The volume per atom giving KF (zinc blende) a pressure of 0.7 GPa (within 0.1 GPa) is sought. Each run uses r2SCAN in VASP. Runs are available only at 24.534, 25.293, 26.052 and 26.811 Å³.

Start at 26.052 Å³. Result: -0.6 GPa. Because a smaller volume means a higher pressure, a value that is too low calls for a step toward 25.293 Å³. Run at 25.293 Å³: 0.0 GPa. A line through the last two results gives about 24.41 Å³. Nearest setting is 24.534 Å³, result 0.8 GPa. This is within the tolerance around the target of 0.7 GPa, so the search ends here after three runs.

All runs described above, in the order they were made:

| volume per atom (Å³) | pressure (GPa) |
|---|---|
| 26.052 | -0.6 |
| 25.293 | 0.0 |
| 24.534 | 0.8 |